Setting the formation energy of NaCu4S4 (P-3m1): a search over share of S replaced by O

Calculations with PBE in VASP determine the share of S replaced by O at which NaCu4S4 (P-3m1) has a formation energy of -0.5446 eV/atom, to within 0.0080 eV/atom. Runs are available only at 0, 25, 50, 75 and 100 %.

The first run, at 0 %, gives -0.3791 eV/atom. Run one sat at the edge of the available settings and came out too high. With one side left to search, 25 % is next. Result: -0.3883 eV/atom. The step was in the right direction but too small. At 50 %, further along, the result is -0.3913 eV/atom. Right direction, too short a step. The next run, at 75 %, gives -0.4431 eV/atom. Not far enough yet. Continuing in the same direction to 100 %: -0.5457 eV/atom. The target was -0.5446 eV/atom. This result is within tolerance, and the search stops here.

All runs described above are listed below in the order performed.

```
share replaced (%)	formation energy (eV/atom)
0	-0.3791
25	-0.3883
50	-0.3913
75	-0.4431
100	-0.5457
```